Tuning the longitudinal speed of sound of MgO (rock salt) by share of Mg replaced by Cd

To determine the share of Mg replaced by Cd that gives MgO (rock salt) a longitudinal speed of sound of 6.4 km/s (within 0.2 km/s), I performed calculations with PBEsol in VASP. The available data are limited to the settings 0, 25, 50, 75 and 100 %.

The run at 25 %, with which I began, gives 7.5 km/s. The value is above the target, and a single run does not show which way to go. A second calculation at 50 % gives 6.4 km/s. This lies within the tolerance of the target, so I end the search here, after two runs.